## A search for a given elastic constant C11 among crystals that contain aluminium

Which of 11 crystals that contain aluminium has an elastic constant C11 of 198 GPa, within 4 GPa? The elastic constant C11 is calculated with SevenNet-0 in SevenNet, one candidate at a time. From earlier calculations, the formation energy is already known for each candidate:

```
candidate,structure,formation energy (eV/atom)
CaLaAlO4,I4mm,-3.22
Al5As3P2,R3m,-0.55
Mn5Al2,R-3m,-0.13
ScAlIn2N4,P3m1,-0.67
Mn3Al3Ir2,P-6m2,-0.42
ScAlCu2O4,P312,-2.23
LaAl3Hg,I4mm,-0.41
Al5CuIr,P-6m2,-0.28
Al2CoCu,P4/mmm,-0.44
AlInS3,R3c,-0.74
YAlIn2O6,R3,-2.38
```

For crystals that contain aluminium, the formation energy and the elastic constant C11 mostly move in opposite directions in earlier results, with a higher formation energy going with a lower elastic constant C11. The choice below follows this.

1. The first candidate is Al2CoCu, with an elastic constant C11 of 170 GPa.
2. The result is too low, so the search moves to a lower formation energy. For AlInS3, with −0.74 eV/atom, the value is 129 GPa.
3. Moving to AlInS3 took the value away from the target. Since formation energy does not tell the whole story, the search continues. With the value below the target, YAlIn2O6 is chosen for its lower formation energy of −2.38 eV/atom. It yields 270 GPa.
4. Too high. A higher formation energy is needed, so ScAlCu2O4 (−2.23 eV/atom) is next, giving 198 GPa.

That is within the tolerance, so this crystal is the answer, found after four runs.